Which pressure brings TiWCN (P3) to the wanted density

I searched for the pressure at which the density of TiWCN (P3) is 9.95 g/cm³, give or take 0.02 g/cm³, using PBE in VASP. Only 0, 2.5, 5 and 10 GPa are available as settings for these runs.

The first run, at 10 GPa, gave 10.14 g/cm³.

With the current value too high, and given that pressure raises the density, the sensible next step was 5 GPa. It produced 9.96 g/cm³. That was close enough, so the search ended after two runs.